The pressure at which GeO2 (rutile) reaches a desired electronic permittivity

We look for the pressure that brings the electronic permittivity of GeO2 (rutile) to 4.213, within 0.009, using PBEsol calculations in VASP 6.6.1. We can compute the crystal only at 0, 2.5, 5, 7.5 and 10 GPa.

We start at 0 GPa and obtain 4.403. No setting lies past the first one, and that first run gives a value that is too high. The search therefore turns to the remaining side and tries 5 GPa, which produces 4.300.

A linear estimate from the last two results points to about 9.2 GPa. We run the closest setting, 10 GPa, and get 4.215. That meets the target of 4.213 within the tolerance, so no further runs are needed.